Setting the mean nearest-neighbour distance of TiNbCu3 (I4mm) by adjusting the shear strain between [110] and [001]

At which shear strain between [110] and [001] does the mean nearest-neighbour distance of TiNbCu3 (I4mm) come to 2.545 Å, within 0.001 Å? This is determined here with PBEsol calculations carried out in VASP. It should be kept in mind that the runs are restricted to the settings 0, +0.75, +1.5 and +2.25 %.

The search begins at +1.5 %, where the result is 2.538 Å. This is too low, and a single run does not show which way the setting should move, so a second run is made at 0 %. It gives 2.553 Å. By a linear estimate from the two most recent runs, the target lies at about +0.80 %. The calculation at the nearest available setting, +0.75 %, gives 2.545 Å. With this result the target of 2.545 Å is met within the tolerance, and the search ends.